The runs below search 15 crystals that contain mercury for one with a maximum atomic spin moment of 6.65 μB, within 0.10 μB. Candidates are taken in turn, and each is calculated with PBEsol in the unnamed plane-wave code.

For each candidate, the volume per atom is already available from earlier calculations and is collected in the table that follows.

```
candidate   structure  volume per atom (Å³)
Eu2HgTe2Se     I4/mmm                  30.2
Ca2CrHgS4      P4/mmm                  25.5
CrHgPb2S4      P4/mmm                  26.3
Mg2CuHg3O6       C2/m                  13.1
Sr2CrHgS4      P4/mmm                  26.7
MnHgSeS           R3m                  20.2
Ba2FeHgS4      P4/mmm                  27.3
FeHg13           C2/m                  23.1
FeHgSb2         P-3m1                  21.5
MgCoHg2O4          Cm                  13.9
Mn2ZnHgSb4      P-3m1                  21.4
MnNi2Hg       Heusler                  13.2
CoHgPb2O4      P4/mmm                  16.2
MnHg2S3         I-4m2                  23.3
FeHgPb2O4      P4/mmm                  16.7
```

Among crystals that contain mercury, earlier results indicate that a larger volume per atom mostly goes with a larger maximum atomic spin moment, so the search was steered by the volume per atom of each candidate.

For MnHgSeS, the first crystal tried, the result is 2.47 μB. Being below the target, this calls for a larger volume per atom. The next candidate is therefore Eu2HgTe2Se, whose volume per atom of 30.2 Å³ leads to 6.66 μB. This crystal is the one that was looked for, and the search stopped here.